Setting the pressure to reach a chosen density in PtTe2 (CdI2 type)

This section looks at the density of PtTe2 (CdI2 type). We look for the pressure where it equals 10.663 g/cm³, within 0.040 g/cm³. All runs use r2SCAN+rVV10 in VASP 6.6.1. The runs are limited to 0, 1.5, 3 and 4.5 GPa.

At 0 GPa, the first run gives 9.941 g/cm³.

The value so far is too low. We know that pressure raises the density. So the next run used 3 GPa. It gave 10.478 g/cm³.

Fitting a straight line to the last two runs, we expect the target at about 4.0 GPa. We run at 4.5 GPa, as close as we can get. The result is 10.667 g/cm³.

So the target of 10.663 g/cm³ is met within the tolerance. It took three runs.